At which biaxial strain in the (11-20) plane does the density of B2CS (R3m) reach 2.90 g/cm³, within 0.01 g/cm³? Calculations with PET-MAD-S 1.6 in UPET answer this. The choice of setting is restricted to -2.4, -1.2, 0, +1.2 and +2.4 %.

Starting at 0 % gives 3.00 g/cm³. The value so far is too high. Since stretching a crystal usually lowers its density, the next setting is +2.4 %, which gives 2.88 g/cm³. The target lies between the results at 0 % and +2.4 %, so the next run is at +1.2 %, between them. It gives 2.94 g/cm³. Between the neighbouring settings +1.2 % and +2.4 %, the results pass the target 2.90 g/cm³ without either coming within the tolerance. Setting +2.4 % comes closest, with 2.88 g/cm³. By linear interpolation the target would be reached at about +2.0 %.